## Determination of the pressure that sets the lattice parameter b of TaNbO4 (Pmmm)

Target: a lattice parameter b of 6.9785 Å for TaNbO4 (Pmmm), within 0.0030 Å. Parameter: pressure. Method: PBEsol in VASP 6.6.1. Calculations are available only at the following settings: 0, 3, 6 and 9 GPa.

Run 1 at 9 GPa gives 6.9097 Å. The last value is too low. Because pressure usually shortens the lattice parameters, the search moves to 3 GPa. The result there is 6.9535 Å. A straight line through the last two points meets the target at about -0.4 GPa, so the next run is at 0 GPa, the nearest available setting. It gives 6.9772 Å. This is within the tolerance, and the search ends.